I look for the biaxial strain in the (001) plane at which the density of Ni3Cu3Sn2 (Pmm2) comes to 9.13 g/cm³, within 0.01 g/cm³, using MACE-MPA-0 in MACE. Runs were possible only at -1, -0.5, 0, +0.5 and +1 %, so the answer is limited to these settings.

The first run, at -1 %, gives 9.30 g/cm³. The value so far is too high. Since stretching a crystal usually lowers its density, I moved to 0 %, which gave 9.21 g/cm³. A straight line through the last two runs reaches the target at about +0.89 %. The nearest available setting is +1 %, which gives 9.13 g/cm³. This falls within the tolerance, so I ended the search.